At which biaxial strain in the (010) plane does GeSnN2 (Ima2) reach an in-plane stress of 5.78 GPa, to within 0.70 GPa? This is settled by PET-OMat-S calculations run in UPET 0.3.1. Only -3, -1.5, +1.5 and +3 % are available as settings for the runs.

Starting point +1.5 % yields 3.16 GPa. Result too low at this point. It is known that more stretching needs more tensile stress. Following that, +3 % was tried and gave 6.01 GPa. This meets the tolerance. Search finished.